Which of 10 crystals of two elements has a density of states near the Fermi level of 0.51 states/eV per atom, to within 0.02 states/eV per atom? I answer it with PBE in PySCF, one candidate after another. These values use structures that I first relax with r2SCAN.

The table below lists the mean atomic mass of each candidate, which is already known.

| candidate | mean atomic mass (u) |
|---|---|
| SiSn (NiAs type) | 73.4 |
| Ge3C (P6_3mc) | 57.5 |
| HfIr3 (Cu3Au type) | 188.8 |
| SiGe2 (I4/mmm) | 57.8 |
| AlRh (CsCl type) | 64.9 |
| Si3Sn (P3m1) | 50.7 |
| TiSb (NiAs type) | 84.8 |
| PdSb (zinc blende) | 114.1 |
| AlNi (CsCl type) | 42.8 |
| Pt3Sn (Cu3Au type) | 176.0 |

For crystals of two elements, earlier results show the mean atomic mass and the density of states near the Fermi level mostly rising together. I use this to pick the next candidate. For SiGe2, the first candidate, the density of states near the Fermi level comes out at 0.42 states/eV per atom. That is too low, so I take a crystal with a higher mean atomic mass next: SiSn, whose mean atomic mass is 73.4 u. It gives 0.51 states/eV per atom. That is within the tolerance, so this is the crystal the search was for.